# Searching crystals of three elements for a target effective hole mass

The task is to find, among 10 crystals of three elements, a crystal whose effective hole mass is 2.2 mₑ within 0.1 mₑ. Calculations with PBE in Quantum ESPRESSO treat one candidate after another. Before these calculations, the crystal structures had been relaxed with PBEsol. Earlier calculations give the band gap of each candidate:

```
candidate,structure,band gap (eV)
TiGeC2,P3m1,1.377
Au2BiS3,P2_1/c,0.665
Sc2AlN3,C2/m,0.403
ScGaO3,P3m1,2.814
CaPbTe2,R-3m,1.477
Zn3CdO4,P-43m,0.401
SrCaO2,Pnma,3.243
Zn4SeS3,Pm,1.875
PbTiO3,P4mm,1.740
Si3CO8,C2,5.957
```

Within crystals of three elements, earlier results link a larger band gap to a larger effective hole mass in most cases. This points the search to the next candidate.

The calculation for CaPbTe2, the first candidate, gives 0.3 mₑ. This is too low, so a crystal with a larger band gap is next: Si3CO8, with 5.957 eV. It gives 2.3 mₑ. This result lies within the tolerance, which identifies the crystal being searched for.